The goal is a band gap of 3.11 eV for NaLaSn2O6 (Fm-3m), within 0.01 eV. We look for the pressure that gives it. The runs use mBJ in VASP. One point on the geometry. The structures come from an earlier relaxation with r2SCAN. Nothing between the listed points is computed. The available settings are 0, 2.5, 5, 7.5 and 10 GPa.

The search begins at 0 GPa, which gives 2.96 eV. At the extreme setting used first, the computed value is too low. The remaining settings lie on a single side, and 5 GPa is taken next. It gives 3.11 eV. This is close enough. The run at 5 GPa gives 3.11 eV. The search needed two runs.